We are looking for a crystal among 10 crystals that contain bismuth whose formation energy is −1.5743 eV/atom, to within 0.0600 eV/atom. Each candidate is calculated with vdW-DF-cx in SIESTA 5.4.2, one after the other. The following table lists the mean atomic mass of each candidate, known before the search.

| candidate | structure | mean atomic mass (u) |
|---|---|---|
| AgBiTe2 | R-3m | 143 |
| InBiO3 | C2/m | 74 |
| BiSbTe | P3m1 | 153 |
| GeBi2Te4 | R-3m | 143 |
| In2Bi | antifluorite | 146 |
| Ga2InBi2Sb | P3m1 | 132 |
| AgBiTe2 | P4/mmm | 143 |
| MnBi2Te4 | R-3m | 140 |
| NbBiO4 | Cmmm | 61 |
| GeBiSbS4 | I-4m2 | 76 |

Earlier results for crystals that contain bismuth show that those with a higher mean atomic mass mostly have a higher formation energy. We use this to guide the choice of candidates.

Our first calculation was for In2Bi. Its formation energy is 0.1192 eV/atom. Since the value is too high, we picked NbBiO4, which has a lower mean atomic mass of 61 u. The result is −2.0973 eV/atom. A linear estimate from the two most recent results gives a mean atomic mass of about 81 u. The nearest remaining crystal is GeBiSbS4, with 76 u, and it gives −0.3489 eV/atom. Drawing a straight line through the last two results, we expect the target at a mean atomic mass of roughly 65 u. InBiO3, with 74 u, is the nearest remaining candidate and gives −1.4120 eV/atom. After four runs, we stop here without a suitable crystal. To meet the target of −1.5743 eV/atom, the mean atomic mass should lie between 61 u and 74 u, as both our results and the search rule indicate. No remaining candidate has mean atomic mass in that interval. The closest we came was InBiO3, with −1.4120 eV/atom.